Out of 8 films with (001) faces that contain phosphorus, one with a density of states near the Fermi level of 0.57 states/eV per atom is sought, within 0.02 states/eV per atom. Each candidate is calculated in turn with PBE in VASP.

The table below gives the mean nearest-neighbour distance of every candidate, taken from earlier calculations.

| candidate | crystal structure | film | mean nearest-neighbour distance (Å) |
|---|---|---|---|
| CrP(001) | Pnma | 5.9 Å | 2.29 |
| InCuHg2P2(001) | – | 7 Å, Hg at the surface | 2.83 |
| Ni2AsPS2(001) | P2_1 | 5.6 Å | 2.23 |
| InP(001) | – | 14 Å, In at the surface | 2.73 |
| NbPS(001) | Immm | 18.0 Å | 2.47 |
| MnP(001) | Pnma | 8.8 Å | 2.27 |
| ScTiP2(001) | – | 11 Å, Ti at the surface | 2.50 |
| NbCrP(001) | Pnma | 3.7 Å | 2.40 |

Earlier results for films with (001) faces that contain phosphorus show that those with a larger mean nearest-neighbour distance mostly have a lower density of states near the Fermi level. This guides the choice of the next candidate. First comes MnP(001), with a density of states near the Fermi level of 0.64 states/eV per atom. The result is above the target. A crystal with a larger mean nearest-neighbour distance is next, CrP(001) at 2.29 Å, and it gives 0.95 states/eV per atom. The rule of thumb fails for CrP(001), whose result moved away from the target. The mean nearest-neighbour distance is only part of the picture. The search goes on. Since the value is too high, InP(001) is chosen next for its larger mean nearest-neighbour distance, 2.73 Å. It gives 0.56 states/eV per atom. That settles it: this is the crystal that was looked for.